### GeSe (single layer): finding the biaxial strain in its plane that gives the wanted band gap

At which biaxial strain in its plane does the band gap of GeSe (single layer) come to 1.16 eV, within 0.03 eV? We run LDA calculations in Quantum ESPRESSO to find out. These calculations start from structures that we relax beforehand with PBEsol. At present the workflow accepts just the settings -1.5, 0, +1.5 and +3 %.

The first run, at 0 %, gives 0.89 eV.

This is too low, and one run does not show which way to go, so we make a second run at -1.5 %. It gives 0.60 eV.

The last two runs define a straight line that meets the target at roughly +1.4 %. We take +1.5 %, the nearest available setting, and obtain 1.06 eV.

The direction is right and the step too small. We go on to +3 % and get 1.14 eV.

The value is close enough to 1.16 eV, so no further runs follow.

The next table summarizes all runs described above, in the order in which we carried them out.

\begin{tabular}{lr}
\hline
strain (\%) & band gap (eV) \\
\hline
0 & 0.89 \\
-1.5 & 0.60 \\
1.5 & 1.06 \\
3 & 1.14 \\
\hline
\end{tabular}